### Matching a wanted maximum zone-centre phonon frequency without LO shift across crystals that contain antimony

Which of 8 crystals that contain antimony reaches a maximum zone-centre phonon frequency without LO shift of 322.3 cm⁻¹, within 20.0 cm⁻¹? To answer this, the maximum zone-centre phonon frequency without LO shift is computed with PBEsol in VASP for one candidate at a time. The following table gives the volume per atom of the candidates, taken from calculations made earlier.

\begin{tabular}{lrr}
\hline
candidate & structure & volume per atom (Å³) \\
\hline
In3SbAs2 & I-4m2 & 30.3 \\
Na3SbTe4 & Pm-3m & 29.6 \\
K2NbSbO6 & P4/mmm & 12.6 \\
AlInSbAs & P-4m2 & 28.5 \\
Al3Ga2Sb5 & I-4m2 & 29.0 \\
BSbO4 & I4\_1/amd & 9.1 \\
MgIn2Sb & Cm & 25.4 \\
Mg2AgSb & Heusler & 20.9 \\
\hline
\end{tabular}

Since, among crystals that contain antimony, the maximum zone-centre phonon frequency without LO shift has mostly been lower where the volume per atom is larger, the workflow takes this into account when choosing the next candidate. The first calculation, for In3SbAs2, yields 202.8 cm⁻¹. Since the result lies below the target, a crystal with a smaller volume per atom is taken next: AlInSbAs, at 28.5 Å³, which gives 330.3 cm⁻¹. The result matches the target of 322.3 cm⁻¹ within the tolerance, so the search stops with this crystal.